Among 14 films with (11-20) faces, a crystal with a surface energy of 1.115 J/m², to within 0.050 J/m², was sought. Candidates were calculated one after another with r2SCAN+rVV10, using the unnamed plane-wave code.

The following table records the mean nearest-neighbour distance of the candidates, taken from calculations made earlier.

```
candidate	crystal structure	film	mean nearest-neighbour distance (Å)
CaClF(11-20)	P6_3/mmc	5.9 Å	2.3741
LiNbO3(11-20)	R3c	5.1 Å	1.8513
Co2NiSi6(11-20)	P-3m1	5.6 Å	2.2773
SnPb2Se3(11-20)	P-3m1	6.4 Å	2.8879
K2PtC2(11-20)	P-3m1	10.4 Å	2.0234
CdS(11-20)	wurtzite	10.3 Å	2.4921
MgCdS2(11-20)	P3m1	12.2 Å	2.4337
Si3PbC4(11-20)	P3m1	8.1 Å	1.8390
LiTaO3(11-20)	R3c	7.8 Å	1.8964
Al4SbAsP2(11-20)	R3m	4.0 Å	2.3466
InCu2Sb(11-20)	P-6m2	6.3 Å	2.5493
Zr2TaSiC4(11-20)	P3m1	8.5 Å	2.0042
LiOsO3(11-20)	R-3c	7.6 Å	1.8537
In2O3(11-20)	R-3c	5.5 Å	2.0761
```

Among films with (11-20) faces, a larger mean nearest-neighbour distance had been found mostly to go with a lower surface energy in earlier results. The search made use of this trend.

Starting with LiOsO3(11-20), the calculation gave 1.679 J/m².

Being too high, the result led to the choice of Co2NiSi6(11-20), a crystal with a larger mean nearest-neighbour distance of 2.2773 Å, which yielded 2.084 J/m².

Contrary to the rule of thumb, the calculation for Co2NiSi6(11-20) led away from the target. The mean nearest-neighbour distance was therefore not a complete guide. As the value exceeded the target, the next candidate was InCu2Sb(11-20), whose mean nearest-neighbour distance was larger at 2.5493 Å. The result was 1.085 J/m².

The crystal that met the target was InCu2Sb(11-20), with 1.085 J/m², found after three runs.